### The biaxial strain in the (0001) plane that brings CuAuSn2 (P-3m1) to a chosen density

At what biaxial strain in the (0001) plane does the density of CuAuSn2 (P-3m1) reach 9.543 g/cm³, within 0.020 g/cm³? Calculations with PBE in VASP answer the question. The calculations could be run only at -1.6, -0.8, 0, +0.8 and +1.6 %.

The first run, at -0.8 %, gives 9.736 g/cm³.

The result is too high. Basic physics says that stretching a crystal usually lowers its density. This makes 0 % the sensible next setting. It returns 9.635 g/cm³.

Drawing a straight line through the last two results points to about +0.73 %. The closest setting we can use is +0.8 %. It gives 9.534 g/cm³.

This result is close enough to the target of 9.543 g/cm³. The search is over after three runs.